Among 16 crystals of four elements, which has an effective hole mass of 0.37 mₑ, within 0.05 mₑ? To find out, we calculated the effective hole mass of one candidate at a time with r2SCAN in VASP. Earlier calculations give the band gap of every candidate. These values are collected in the table below.

| candidate | band gap (eV) |
|---|---|
| Zn2SiGeAs4 (Pc) | 0.926 |
| TiMnIrGe (F-43m) | 0.497 |
| La2TaNbO8 (P2) | 3.956 |
| TiSn2Pb3O9 (Pm) | 2.384 |
| K2TaAgS4 (Fddd) | 2.775 |
| ScAl2BiO6 (P-3m1) | 2.379 |
| Mg3Zn2CdS6 (Pm) | 2.735 |
| Cd5TeSe3S (Imm2) | 0.902 |
| K2AuSbCl6 (Fm-3m) | 0.334 |
| YSc2AlN4 (Pmmm) | 0.654 |
| Al2Ga2As3P (Cm) | 1.506 |
| ZrHfSn2O6 (P4mm) | 1.644 |
| GaIn2As2P (I-4m2) | 0.503 |
| La2ScTaO7 (Cmmm) | 3.132 |
| Rb2TiCu2S4 (P4_2/mcm) | 1.855 |
| Al2CuAgTe4 (Aem2) | 0.607 |

Among crystals of four elements, a larger band gap mostly goes with a larger effective hole mass, according to earlier results. This guides which candidate to try next.

The first candidate is K2TaAgS4, whose effective hole mass comes out as 1.40 mₑ.

Too high a value calls for a smaller band gap. The next candidate is YSc2AlN4, at 0.654 eV, and it gives 0.39 mₑ.

With this result, the crystal is identified after two runs.